## Search over biaxial strain in the (100) plane for a prescribed mean nearest-neighbour distance of NbAs (I4_1md)

This search determines the biaxial strain in the (100) plane that brings the mean nearest-neighbour distance of NbAs (I4_1md) to 2.583 Å, within 0.002 Å. Calculations use HSE06 and are performed in the unnamed code. Runs are available only at the following settings: -2.4, -1.2, 0, +1.2 and +2.4 %.

At +2.4 %, the calculated value is 2.626 Å. Because stretching a crystal usually moves its atoms apart, and the value obtained so far is too high, the search moves to 0 %. This run gives 2.607 Å. The last two results, joined by a straight line, put the target near -3.0 %. The run is made at -2.4 %, the closest available setting, and gives 2.582 Å. The search is terminated: the tolerance is satisfied after three runs.